Which of 8 crystals of space group P3m1 has a minimum direct gap of 0.94 eV, within 0.03 eV? To find out, the minimum direct gap was calculated for one candidate after another with LDA in FLEUR. Prior to the calculations reported here, each structure was relaxed with PBE. The following table lists the known mean atomic mass of each candidate.

```
candidate    mean atomic mass (u)
Y3Sc2InN6                      46
Ga2AsP                         61
MgZn3Se2S2                     55
CdZnS2                         60
Si4SnC5                        29
MgCd2TeSe2                     89
SrGaGeH                        58
Mg5HgTe4Se2                    83
```

The choice of candidates was guided by earlier results for crystals of space group P3m1, in which a higher mean atomic mass is mostly accompanied by a smaller minimum direct gap.

First, SrGaGeH was calculated, and the result is 0.18 eV. The result falls short of the target, so Si4SnC5 was chosen for its lower mean atomic mass (29 u). It gives 2.19 eV. The last two results give a linear estimate of about 47 u for the mean atomic mass. Among those left, Y3Sc2InN6 comes nearest at 46 u, and its result is 0.95 eV. The result is within the tolerance of the target, which means this is the crystal being looked for. The search took three runs.